The goal is a density of states near the Fermi level of 0.371 states/eV per atom, with a tolerance of 0.020 states/eV per atom. We go through 11 crystals that contain tungsten one at a time and calculate the density of states near the Fermi level with LDA in Quantum ESPRESSO. All calculations use structures relaxed beforehand with PBEsol. For all candidates, the mean atomic mass is available beforehand, as listed below.

<table>
<tr><th>candidate</th><th>structure</th><th>mean atomic mass (u)</th></tr>
<tr><td>TaW2</td><td>Fmmm</td><td>182.9</td></tr>
<tr><td>WSiC2</td><td>P3m1</td><td>59.0</td></tr>
<tr><td>NbWSi3C5</td><td>P3m1</td><td>42.1</td></tr>
<tr><td>ReW2</td><td>Fmmm</td><td>184.6</td></tr>
<tr><td>WSiGe</td><td>I4mm</td><td>94.9</td></tr>
<tr><td>Re2W</td><td>Fmmm</td><td>185.4</td></tr>
<tr><td>InWO2</td><td>R-3m</td><td>82.7</td></tr>
<tr><td>HfTiW2Mo2</td><td>Imm2</td><td>131.0</td></tr>
<tr><td>TaWC2</td><td>R-3m</td><td>97.2</td></tr>
<tr><td>WMo</td><td>Cmme</td><td>139.9</td></tr>
<tr><td>TaWN2</td><td>P-6m2</td><td>98.2</td></tr>
</table>

The choice follows a trend in earlier results for crystals that contain tungsten: where the mean atomic mass is higher, the density of states near the Fermi level is mostly higher as well.

A calculation on Re2W opens the search and returns 0.911 states/eV per atom. This is too high, so the next candidate has a lower mean atomic mass: WSiC2, at 59.0 u. It gives 0.339 states/eV per atom. The last two results suggest, by a linear estimate, a mean atomic mass of about 66.1 u, so the next candidate is InWO2 (82.7 u). Its result is 0.387 states/eV per atom. This crystal matches the target of 0.371 states/eV per atom, so no further candidate is needed.